The question is which of 12 crystals that contain tin has a band gap of 3.236 eV, within 0.100 eV. The band gap is calculated with SCAN in VASP 6.6.1, one candidate at a time. The calculations used structures relaxed earlier with r2SCAN.

For each candidate, the mean atomic mass is already known. It is given below.

| candidate | structure | mean atomic mass (u) |
|---|---|---|
| Hg2SnF6 | P-62m | 70.4 |
| SiGeSnO6 | Cc | 35.0 |
| Si5Sn3 | P-43m | 62.1 |
| ZrHfSnO6 | P3m1 | 53.8 |
| CdSnO3 | Cm | 55.8 |
| GeSnSb4Te8 | P2/m | 121.4 |
| CaSn2PbO6 | I-42m | 58.1 |
| Si3Ge12Sn | Pm | 67.2 |
| ZrSi4Sn3S2O14 | Pm | 35.3 |
| SnSiO4 | Pnc2 | 35.1 |
| CoAuSn2 | P3m1 | 123.3 |
| CuSn4 | Ccce | 107.7 |

For crystals that contain tin, earlier results link the mean atomic mass to the band gap. A higher mean atomic mass mostly means a smaller band gap. Candidates are chosen accordingly. The first candidate is GeSnSb4Te8. Its band gap comes out as 0.000 eV. Since the value is too low, ZrHfSnO6 follows. Its mean atomic mass of 53.8 u is lower. The calculation gives 3.204 eV. This crystal matches the target of 3.236 eV. The search is complete after two runs.